The task is to identify which of 8 crystals of space group P6_3/mmc that contain oxygen has a band gap of 1.42 eV within 0.10 eV. Candidates are calculated one after another with r2SCAN, using the unnamed code.

The table below summarizes the mean atomic mass of each candidate, which does not need to be calculated.

\begin{tabular}{lr}
\hline
candidate & mean atomic mass (u) \\
\hline
CaO & 28.0 \\
Li2O2 & 11.5 \\
MgO & 20.2 \\
PbO & 111.6 \\
NiO2 & 30.2 \\
Zr3O & 72.4 \\
ZnO & 40.7 \\
Na2CO3 & 17.7 \\
\hline
\end{tabular}

In earlier results for crystals of space group P6_3/mmc that contain oxygen, the mean atomic mass and the band gap mostly change in opposite directions. This relation, limited to crystals of space group P6_3/mmc that contain oxygen, served as a guide in the search.

The first candidate is Li2O2, for which a band gap of 2.83 eV is obtained.

This result is too high, so a crystal with a higher mean atomic mass is taken next: ZnO, with a mean atomic mass of 40.7 u. It gives 1.48 eV.

This crystal is thus the one sought, and no further candidates were calculated. In total, two runs were made.